# Pressure as a control on the density of AlIr (CsCl type)

At which pressure does the density of AlIr (CsCl type) reach 13.60 g/cm³, within 0.03 g/cm³? I answer this question with calculations using PBEsol in VASP. Calculations are available only at the following settings: 0, 2.5, 5 and 10 GPa.

I started the search at 10 GPa, where the value comes out as 14.12 g/cm³.

The search has so far produced a value that is too high. As pressure raises the density, the setting to try next is 5 GPa. Its result is 13.87 g/cm³.

The straight line through the previous two results meets the target near −0.4 GPa. I chose 0 GPa as the closest setting and obtained 13.61 g/cm³.

The result falls within the tolerance, and three runs were enough to reach it.